Which of 9 crystals of space group C2 has a band gap of 0.490 eV, to within 0.100 eV? The band gap is obtained candidate by candidate from revPBE calculations in Quantum ESPRESSO 7.5. All structures had been relaxed with PBEsol prior to the calculations reported here.

The candidates and their previously known mean atomic mass are as follows.

| candidate | mean atomic mass (u) |
|---|---|
| HfSi2O6 | 36.74 |
| Li2TaNbO6 | 38.37 |
| ZrSi2O6 | 27.04 |
| NaLiTaNbO6 | 39.98 |
| Si3GeO8 | 23.74 |
| Au4N3Cl3 | 93.63 |
| Cs3RbO4 | 68.52 |
| YInSi2O7 | 33.81 |
| TiSi2O6 | 22.23 |

In earlier work on crystals of space group C2, crystals with a higher mean atomic mass were mostly found to have a smaller band gap. The search uses this tendency to select candidates.

Calculated first, Li2TaNbO6 has a band gap of 3.870 eV. This is too high, so a crystal with a higher mean atomic mass is taken next: Au4N3Cl3, whose mean atomic mass is 93.63 u. It gives 0.473 eV. This crystal is therefore the one sought, and the search ends.